### The biaxial strain in the (0001) plane that gives KBrO3 (R3m) a chosen band gap

This search looks for the biaxial strain in the (0001) plane that brings the band gap of KBrO3 (R3m) to 4.07 eV. A deviation of up to 0.01 eV is accepted. All runs use r2SCAN in GPAW 26.7.0. Runs were possible only at the settings 0, +1.2, +2.4 and +3.6 %.

At 0 %, the calculation yields 3.94 eV. Since the first setting lies at one end of the range, a result that is too low leaves only one side open. The search moves to +2.4 %. This run gives 4.05 eV. The last change helped but was not enough. The next setting is +3.6 %, which gives 4.11 eV. Neither +2.4 % nor +3.6 % gives a result within the tolerance. Their results lie on opposite sides of the target of 4.07 eV. The closest value is 4.05 eV, from +2.4 %. Linear interpolation between them gives approximately +2.8 %.

The following table repeats each run from the text above in sequence.

| strain (%) | band gap (eV) |
|---|---|
| 0 | 3.94 |
| 2.4 | 4.05 |
| 3.6 | 4.11 |